Target: a gap between filled and empty levels of 3.632 eV (tolerance 0.020 eV) for Ta2O5 (Pmmn), adjusted through the share of Ta replaced by Sb. Method: HSEsol, VASP. Atomic positions and cell parameters were taken from earlier relaxations with HSE06. Within this data set, the setting takes the values 0, 6.25, 12.5 and 25 % only.

A first run was made at 25 %. It gives 2.961 eV. An end setting was used first and its value is too low. Only one side is left to search, and 12.5 % comes next, with 3.641 eV. This meets the target within the tolerance, so the search terminates.